Selecting from crystals that contain rhenium by target mean nearest-neighbour distance

Calculations with PBE+D3(BJ) in VASP are run on one candidate at a time to find which of 15 crystals that contain rhenium has a mean nearest-neighbour distance of 2.4282 Å, within 0.0060 Å.

The table gives the known mean atomic mass for every candidate.

| candidate | mean atomic mass (u) |
|---|---|
| ReW3Se3S5 (P3m1) | 94.6 |
| VReSe2S2 (P3m1) | 76.5 |
| ReSnSeS3 (P3m1) | 80.0 |
| ReMoTeSeS2 (Pm) | 92.1 |
| HfReWMoSe8 (Pmm2) | 106.4 |
| ReMoP2Cl2 (P-6m2) | 69.2 |
| Re4Te3S5 (Pm) | 107.3 |
| TaReS4 (Pm) | 82.6 |
| Ta3ReTe4S4 (Pm) | 114.0 |
| V2Re2SeS7 (Pm) | 64.8 |
| Re3WSe4S4 (R3m) | 98.9 |
| ReW3Se8 (Pmm2) | 114.1 |
| ReMoSeS3 (Pmn2_1) | 76.2 |
| ReW2MoS8 (Pmm2) | 75.5 |
| Re3SnSe2S6 (Pm) | 85.6 |

The choice is guided by earlier results for crystals that contain rhenium: where the mean atomic mass is higher, the mean nearest-neighbour distance is mostly larger too.

The first candidate is ReMoSeS3, with a mean nearest-neighbour distance of 2.4068 Å. As the value is below the target, TaReS4 is chosen next for its higher mean atomic mass of 82.6 u. It yields 2.4013 Å. TaReS4 runs against the expected trend and moves away from the target. Other factors besides the mean atomic mass play a part. The search continues. As the value is below the target, ReMoTeSeS2 is chosen next for its higher mean atomic mass of 92.1 u. It yields 2.4609 Å. A straight line through the last two results puts the target at a mean atomic mass of about 86.9 u. Of those left, Re3SnSe2S6 comes nearest (85.6 u) and gives 2.4247 Å. The result is close enough to the target, and the search among crystals stops here.